Which of 12 crystals that contain indium has a minimum direct gap of 7.66 eV, within 0.20 eV? The minimum direct gap is calculated with HSE06 in VASP 6.6.1, one candidate at a time. All crystal structures had first been relaxed with PBEsol before the values were calculated.

The candidates are listed below together with their known mean atomic mass.

| candidate | mean atomic mass (u) |
|---|---|
| Ga4InP5 (I-4m2) | 54.86 |
| In3AgP2Te2 (P-4m2) | 96.18 |
| MgIn2S4 (spinel) | 54.60 |
| In2HgS4 (spinel) | 79.78 |
| AlIn5Sb6 (P-4m2) | 110.97 |
| K2NaInF6 (Fm-3m) | 33.00 |
| In3AsP2 (Imm2) | 80.22 |
| GaInN2 (C2/m) | 53.14 |
| ScIn3O6 (R3) | 48.54 |
| In2Si2O7 (C2/m) | 36.16 |
| Al2InN3 (Immm) | 35.13 |
| AlIn5N6 (P-4m2) | 57.09 |

The choice is guided by earlier results for crystals that contain indium, in which the minimum direct gap is mostly smaller where the mean atomic mass is higher.

The first candidate is MgIn2S4, and its minimum direct gap comes out as 2.79 eV. As the value lies below the target, Al2InN3 is selected, having a lower mean atomic mass of 35.13 u. It gives 3.87 eV. The value falls short of the target. Next, K2NaInF6 is chosen for its lower mean atomic mass (33.00 u), and 7.67 eV is obtained. This crystal is accordingly taken as the one that was looked for, and no further crystals are examined.